For CrPO4 (Cmcm), the biaxial strain in the (001) plane is sought at which the band gap equals 0.74 eV to within 0.01 eV. The runs use PBEsol in VASP. Calculations can be done at -3, -1.5, 0, +1.5 and +3 % and at no other setting.

Starting at +1.5 %, the result is 0.65 eV.
Too low as it stands, the result leaves the direction open, so a second run is made at −1.5 %, giving 0.76 eV.
With the target between the values at −1.5 % and +1.5 %, the setting 0 % is chosen next. It gives 0.71 eV.
Both −1.5 % and 0 % miss 0.74 eV, although the target lies between their results and no setting exists between them. The best available choice is −1.5 %, which gives 0.76 eV. A linear estimate puts the crossing near −0.9 %.